Which of 12 crystals of space group R3m has an elastic constant C33 of 82 GPa, within 10 GPa? The elastic constant C33 is calculated with PET-OMAD-S in UPET, one candidate at a time.

For each candidate, the mean nearest-neighbour distance comes from earlier calculations. They are listed below.

| candidate | mean nearest-neighbour distance (Å) |
|---|---|
| SnPbTeSe | 3.048 |
| Sn4Se3S5 | 2.610 |
| W3Mo4 | 2.716 |
| TaNb2WP4 | 2.451 |
| TaNbSiC | 2.308 |
| AlGaSbAs | 2.506 |
| Zr2Hf2N3 | 2.245 |
| Ga3In2As4N | 2.363 |
| In4Sb2AsP | 2.664 |
| Ga3In2P5 | 2.402 |
| Si7Ge3Sn4 | 2.468 |
| ZnGeSeC | 2.116 |

Past calculations on crystals of space group R3m point to a trend. A larger mean nearest-neighbour distance mostly comes with a lower elastic constant C33. This guides the choice of candidates. First up is Ga3In2P5, with a result of 143 GPa. The result is too high. The next pick is Si7Ge3Sn4, with a larger mean nearest-neighbour distance of 2.468 Å. It returns 118 GPa. A straight line through the last two results puts the target at a mean nearest-neighbour distance of about 2.563 Å. Of the candidates left, Sn4Se3S5 comes nearest, at 2.610 Å. It gives 77 GPa. It lies within the tolerance, so this is the crystal that was sought. The search took three runs.